Which of the crystals that contain yttrium has the effective electron mass we want?

Among 12 crystals that contain yttrium, the aim is one with an effective electron mass of 0.661 mₑ, give or take 0.050 mₑ. The effective electron mass is calculated with LDA in CP2K for one candidate after another. The structures themselves come from an earlier relaxation with r2SCAN.

Previous calculations supply the band gap for all of the candidates, collected here.

<table>
<tr><th>candidate</th><th>band gap (eV)</th></tr>
<tr><td>YScInN3 (I4mm)</td><td>0.537</td></tr>
<tr><td>Y6ScInN8 (C2/m)</td><td>0.413</td></tr>
<tr><td>LaYAl2O6 (R32)</td><td>4.484</td></tr>
<tr><td>NaY2FeO6 (R-3)</td><td>0.819</td></tr>
<tr><td>Y7ScO12 (Pm)</td><td>2.629</td></tr>
<tr><td>YScAl2N4 (P4/mmm)</td><td>0.317</td></tr>
<tr><td>YScIn2N4 (P4mm)</td><td>0.490</td></tr>
<tr><td>LaYAl2O6 (Pmma)</td><td>3.781</td></tr>
<tr><td>YGaIn2N4 (Pm)</td><td>0.630</td></tr>
<tr><td>YScGaN3 (Imm2)</td><td>0.800</td></tr>
<tr><td>YSc2InN4 (Cmmm)</td><td>0.663</td></tr>
<tr><td>YScGa4N6 (Cm)</td><td>2.616</td></tr>
</table>

Guided by earlier results for crystals that contain yttrium, the search relies on the finding that those with a larger band gap mostly show a larger effective electron mass.

The first candidate is YScGaN3, and its effective electron mass comes out as 0.346 mₑ. Since the value is below the target, YScGa4N6 follows, its band gap of 2.616 eV being larger. It returns 0.489 mₑ. To bring the value up, a crystal with a larger band gap is chosen: LaYAl2O6 (Pmma), at 3.781 eV. It gives 0.626 mₑ. That matches the target of 0.661 mₑ, so this crystal is the one sought.